# Tuning the mean nearest-neighbour distance of FePTe3 (single layer) by strain along the line at right angles to a shortest lattice vector under uniaxial stress

Which strain along the line at right angles to a shortest lattice vector under uniaxial stress gives FePTe3 (single layer) a mean nearest-neighbour distance of 2.477 Å within 0.001 Å? Calculations with WC in SIESTA answer this. Runs are restricted to 0, +1, +2 and +4 %, with no intermediate settings possible.

The first run, at 0 %, gives 2.487 Å.

Since the first run, at the extreme setting, came out too high, the search can only move in one direction. +1 % comes next and gives 2.486 Å.

The change was in the right direction but too small, so the next run is at +2 %. It gives 2.485 Å.

The direction is right, so the search continues further, to +4 %, and obtains 2.477 Å.

This meets the target within the tolerance, which ends the search.